At which biaxial strain in the (001) plane does the volume per atom of BN (zinc blende) reach 5.81 Å³, within 0.02 Å³? This is answered with GFN1-xTB calculations in tblite. The accessible settings are limited to -2, -1, 0, +1 and +2 %, and no intermediate values can be run.

A first run at 0 % yields 5.89 Å³. At this stage the value is too high. Given that stretching a crystal usually gives it more volume, -2 % is the setting to try next, and it gives 5.72 Å³.

Using a straight line through the last two runs, the estimate is about -0.9 %. The nearest setting, -1 %, yields 5.80 Å³. Here the result falls within the tolerance, which concludes the search.